## Tuning the density of states near the Fermi level of VO2 (rutile) by thickness of a film with (100) faces

For VO2 (rutile) I look for the thickness of a film with (100) faces that brings the density of states near the Fermi level to 0.597 states/eV per atom within 0.009 states/eV per atom. The runs are LDA calculations done in SIESTA. I can only run calculations at the following settings: 4.5, 6.8, 9.1 and 11.3 Å.

A first calculation at 9.1 Å yields 0.533 states/eV per atom.

The value is below the target. A single run does not tell me the direction, so I try 11.3 Å next and get 0.595 states/eV per atom.

This is within the tolerance, so I stop here.